# Which of the crystals of three elements has the wanted maximum zone-centre phonon frequency without LO shift

Find which of 10 crystals of three elements has a maximum zone-centre phonon frequency without LO shift within 20.00 cm⁻¹ of 282.64 cm⁻¹. Each candidate is calculated in turn, using PET-OMat-S in UPET.

The candidates and their mean nearest-neighbour distances, as found in earlier calculations, are given in the table.

```
candidate	structure	mean nearest-neighbour distance (Å)
Cr3Ga2W3	Pmm2	2.464
Cd6PbS7	R3m	2.589
Co8BN	P-42m	1.800
MnRh2Sn	Heusler	2.725
Cu6AsP3	R-3m	2.329
Si8GeSn3	Cm	2.441
K5Sr2Bi3	I4/mmm	3.641
YInN2	Cm	2.363
CrPt3Si4	R3	2.491
SbTe3H	R-3	2.429
```

Among crystals of three elements, a larger mean nearest-neighbour distance has mostly gone with a lower maximum zone-centre phonon frequency without LO shift in earlier results, and we use this to choose.

Candidate 1 is Cu6AsP3, with a maximum zone-centre phonon frequency without LO shift of 342.01 cm⁻¹. Too high. We therefore take Cr3Ga2W3, whose mean nearest-neighbour distance is larger (2.464 Å), and obtain 270.60 cm⁻¹. That matches the target within the tolerance, and the search is complete after two runs.